Maximum zone-centre phonon frequency without LO shift as the selection criterion among crystals of space group P-3m1

Among 11 crystals of space group P-3m1, one with a maximum zone-centre phonon frequency without LO shift of 409.5 cm⁻¹, within 30.0 cm⁻¹, was sought. Candidates were calculated one after another with PET-OMat-S in UPET 0.3.1. Each candidate's mean nearest-neighbour distance, as obtained in earlier calculations, is given in the following table.

| candidate | mean nearest-neighbour distance (Å) |
|---|---|
| Nb2InAsS4 | 2.5374 |
| Co3Pd | 2.5119 |
| PtRu4 | 2.6546 |
| In3Ag2Au3Pd4 | 2.7948 |
| W3Mo5N8 | 2.1631 |
| HfRu2N3 | 2.1383 |
| MgBe2N2 | 1.8630 |
| Hf2V | 2.8221 |
| ZrWMo2N4 | 2.1813 |
| LiAgB2C2 | 1.9184 |
| BaSrIn4Bi4 | 3.0623 |

The search drew on earlier results for crystals of space group P-3m1, in which a larger mean nearest-neighbour distance mostly coincided with a lower maximum zone-centre phonon frequency without LO shift.

First, ZrWMo2N4 was calculated. Its maximum zone-centre phonon frequency without LO shift came out as 792.4 cm⁻¹. Since the value exceeded the target, In3Ag2Au3Pd4 was chosen for its larger mean nearest-neighbour distance of 2.7948 Å. Its result was 152.6 cm⁻¹. A straight line through the two latest results set the target near a mean nearest-neighbour distance of 2.5485 Å, so Nb2InAsS4, at 2.5374 Å, was calculated next. It gave 419.1 cm⁻¹. This was the crystal sought, and the search for 409.5 cm⁻¹ ended after three runs.